I want to find the pressure at which the mean nearest-neighbour distance of Zr2Hf2SeS7 (Cm) reaches 2.532 Å, within 0.002 Å, using r2SCAN calculations in VASP 6.6.1. I can only run the calculations at 0, 2, 4 and 8 GPa.

The first run, at 0 GPa, gives 2.557 Å.

So far the result is too high. I know that pressure usually brings the atoms closer together, so the next setting to try was 4 GPa. It gave 2.533 Å.

That matches 2.532 Å within tolerance. Done.